For ZrHf (WC type), we are looking for the pressure that gives a mean nearest-neighbour distance of 3.1230 Å within 0.0030 Å. Each run is a PBE calculation in VASP 6.6.1. The available settings are 0, 1.5, 3, 4.5 and 6 GPa, and nothing in between can be run.

First up is the run at 0 GPa, which gives 3.1625 Å. So far the result is too high. Since pressure usually brings the atoms closer together, we moved to 1.5 GPa next, and that gave 3.1484 Å. Following a straight line through the last two runs, the target should be near 4.2 GPa. At 4.5 GPa, the nearest setting available, we get 3.1224 Å. This meets the target of 3.1230 Å within the tolerance, and the search is finished.